**Finding a crystal among crystals of space group P-4m2 that has the wanted elastic constant C13**

This entry follows a search through 11 crystals of space group P-4m2 for an elastic constant C13 of 59.39 GPa, within 1.00 GPa. Each candidate is calculated in turn with PET-MAD-S 1.6+D3(BJ), using UPET.

The table below lists the volume per atom of each candidate, as found in earlier calculations.

| candidate | volume per atom (Å³) |
|---|---|
| GaIn5P6 | 24.399 |
| Hg2SeS | 27.451 |
| In2SbP | 29.585 |
| GaBN2 | 8.293 |
| GaInSb2 | 31.374 |
| Cd2SeS | 26.607 |
| GaInAs2 | 25.164 |
| GaInP2 | 22.542 |
| MgZnCl4 | 24.589 |
| Mg2ZnCdTe4 | 32.045 |
| ZnHgS2 | 22.258 |

The choice is guided by earlier results for crystals of space group P-4m2, where the elastic constant C13 is mostly lower when the volume per atom is larger.

1. First up is Cd2SeS. Its elastic constant C13 comes out at 51.25 GPa.
2. Since that is too low, we pick GaInAs2, whose volume per atom is smaller at 25.164 Å³. Its result is 46.75 GPa.
3. With GaInAs2, the result moved away from the target instead of toward it. The volume per atom isn't all that counts, so we go on with the search. Since that is too low, we pick GaIn5P6, whose volume per atom is smaller at 24.399 Å³. Its result is 54.92 GPa.
4. That is too low, so next comes a crystal with a smaller volume per atom: GaInP2, at 22.542 Å³. It gives 57.34 GPa.
5. Going by a linear estimate through the last two results, the target needs a volume per atom of about 20.969 Å³. Next is ZnHgS2, closest at 22.258 Å³, which gives 60.00 GPa.

That fits, so the search stops with this crystal.